# Dependence of the mean nearest-neighbour distance of CsF (rock salt) on biaxial strain in the (001) plane

Target: a mean nearest-neighbour distance of 2.9757 Å ± 0.0050 Å for CsF (rock salt). Parameter varied: biaxial strain in the (001) plane. Method: r2SCAN, VASP 6.6.1. Only the settings -3, -2, -1 and 0 % are available for the calculations.

Starting at 0 %, the calculation yields 3.0071 Å. At this stage the result is too high, and stretching a crystal usually moves its atoms apart. Setting −2 % is therefore run next. It gives 2.9468 Å. Drawing a straight line through the two latest results puts the target near −1.0 %, so the next run is at −1 %. It gives 2.9769 Å. With this result inside the tolerance, the search is concluded.